At what pressure does the lattice parameter c of RbGeIBr2 (P4/mmm) come to 5.4820 Å, within 0.0200 Å? Calculations with PET-MAD-S 1.6 in UPET answer this. Results are available solely for 0, 2, 4 and 8 GPa.

A first calculation at 0 GPa yields 5.9130 Å. It is known that pressure usually shortens the lattice parameters. As the value obtained so far is too high, 2 GPa is chosen next and yields 5.7569 Å. A linear estimate places the target at about 5.5 GPa. The run at the nearest setting, 4 GPa, yields 5.6451 Å. By a straight line through the two latest runs, the target lies at about 6.9 GPa, so 8 GPa is next, giving 5.4797 Å. With 5.4797 Å at 8 GPa, the target of 5.4820 Å is met in four runs.